Which of the 13 crystals of space group P4/mmm that contain oxygen has an elastic constant C44 of 99 GPa, give or take 3 GPa? I checked one candidate at a time with rigid-ion Morse calculations in LAMMPS. I have listed the mean nearest-neighbour distance for every candidate below, as known from earlier calculations.

| candidate | mean nearest-neighbour distance (Å) |
|---|---|
| MgCo3O4 | 2.1210 |
| SrZnO2 | 2.4060 |
| SrCaZr2O6 | 2.2388 |
| Ca2TiSiO6 | 1.9929 |
| Mg2ZrTiO6 | 2.0921 |
| CaTiAl2O6 | 1.9802 |
| MgZn3O4 | 2.0818 |
| BaAl2SnO6 | 2.0176 |
| Ca3MgO4 | 2.2669 |
| Ca2TiSnO6 | 2.0975 |
| Ba4Zr3SnO12 | 2.2557 |
| Ca3ZrTi2O9 | 2.1014 |
| CaZrAl2O6 | 1.9711 |

To choose, I relied on what earlier results show for crystals of space group P4/mmm that contain oxygen: where the mean nearest-neighbour distance is larger, the elastic constant C44 is mostly lower.

Ba4Zr3SnO12 came first and gave 86 GPa.

Too low, so I picked SrCaZr2O6, whose mean nearest-neighbour distance of 2.2388 Å is smaller. Its result was 66 GPa.

The result for SrCaZr2O6 moved away from the target, against the rule of thumb, so the mean nearest-neighbour distance is clearly not all that counts. To bring the value up, I chose Ca3ZrTi2O9, with a smaller mean nearest-neighbour distance of 2.1014 Å, and it gave 91 GPa.

Going by a straight line through the last two results, a mean nearest-neighbour distance of about 2.0574 Å should hit the target. That made MgZn3O4, with 2.0818 Å, the next choice, and it gave 118 GPa.

Too high, so I picked Ca2TiSnO6, whose mean nearest-neighbour distance of 2.0975 Å is larger. Its result was 97 GPa.

That puts it within the tolerance, so I stopped the search with this crystal.